The aim is to find, among 15 films that contain magnesium, a crystal whose work function is 3.843 eV within 0.070 eV. Each candidate is calculated in turn with r2SCAN in the unnamed code.

We list the mean nearest-neighbour distance of the candidates in the table below. The values are taken from earlier calculations.

```
candidate	crystal structure	film	mean nearest-neighbour distance (Å)
CaMg2(10-10)	P6_3/mmc	5.4 Å	3.1821
MgAl2Cu2(010)	–	9 Å, Mg at the surface	2.5549
Mg2Ge(311)	antifluorite	13.4 Å	2.6434
MgAl2Cu(001)	Cmcm	3.5 Å	2.5119
MgGa2SiN4(100)	I-42m	4.5 Å	1.8053
YMgAg(10-10)	P-62m	13.1 Å	2.9073
MgSc2N(11-20)	P6_3/mmc	8.0 Å	2.3629
LaMg2Zn2(100)	I4/mmm	4.3 Å	2.7184
MgIn3(100)	I4/mmm	11.5 Å	3.2143
MgNi2Sn(110)	Heusler	8.6 Å	2.5677
MgCu4P2(001)	P4_2/mnm	3.7 Å	2.2619
Mg2Al21Ag5(11-20)	–	10 Å, Mg at the surface	2.7456
BaMg2Ge2(100)	I4/mmm	9.2 Å	2.8035
Mg2Sc6O(111)	Fm-3m	10.4 Å	2.4324
MgZn4O5(100)	C2/m	8.7 Å	1.9759
```

Among films that contain magnesium, a larger mean nearest-neighbour distance mostly goes with a smaller work function. This is known from earlier results. We use it to choose the next candidate.

Candidate 1 is MgNi2Sn(110). Its work function is 4.133 eV.

The value lies above the target. The next choice is LaMg2Zn2(100), with a larger mean nearest-neighbour distance of 2.7184 Å. It gives 3.383 eV.

A linear estimate gives a mean nearest-neighbour distance of about 2.6260 Å. Among the remaining candidates, Mg2Ge(311) comes closest at 2.6434 Å. It gives 3.867 eV.

This crystal is the one that was sought. Its value matches the target of 3.843 eV within the tolerance.